The task: find the strain along [100] under uniaxial stress at which Si5GeC4 (Imm2) has a transverse strain of 0.280 %, within 0.030 %. We calculate with PBEsol in VASP 6.6.1. We treat the settings as a discrete list: -2, -1, +1 and +2 %. A run at any value outside this list is not possible.

The first run, at -1 %, gives 0.178 %.
The value so far is too low. Since a crystal that is stretched in one direction usually shrinks across it, we move to -2 %, which gives 0.338 %.
We find no setting within the tolerance. The results for -2 % and -1 % enclose the target, 0.280 %, and -2 % lies closest at 0.338 %. Drawing a straight line between the two, we estimate the target at about -1.6 %.